Which of the crystals that contain aluminium has the wanted formation energy

Question: which of 12 crystals that contain aluminium has a formation energy of −0.72 eV/atom, within 0.08 eV/atom? Formation energy was calculated one candidate at a time with LDA in VASP 6.6.1. The mean nearest-neighbour distance of each candidate is known from earlier calculations:

| candidate | mean nearest-neighbour distance (Å) |
|---|---|
| AlGeTe3 (P-31m) | 2.5867 |
| Al3In3Sb2AsP3 (P31m) | 2.5090 |
| Ti2AlN (P6_3/mmc) | 2.2353 |
| AlOs2Mo (Heusler) | 2.6315 |
| Al3GaAsP3 (R3m) | 2.3603 |
| AlInCu2O4 (P2/m) | 1.8637 |
| LiAlH2CO5 (Imma) | 1.3129 |
| Al3Ga3Au2Ir2 (Pm) | 2.5085 |
| LaAl2BiO6 (P4/mmm) | 2.0195 |
| AlP (NiAs type) | 2.5027 |
| Al2GaAs3 (Imm2) | 2.4370 |
| Al4Ni3Pt (Cmmm) | 2.4827 |

The choice is guided by earlier results for crystals that contain aluminium, where a larger mean nearest-neighbour distance mostly came with a higher formation energy. Starting with LaAl2BiO6, the formation energy comes out as −3.12 eV/atom. That is below target. Next is AlGeTe3, with a larger mean nearest-neighbour distance of 2.5867 Å. Result: −0.22 eV/atom. From a straight-line estimate the target should lie at a mean nearest-neighbour distance of about 2.4889 Å. Next is Al4Ni3Pt (2.4827 Å), giving −0.77 eV/atom. That is close enough to −0.72 eV/atom to be within the tolerance, so this crystal is the one sought.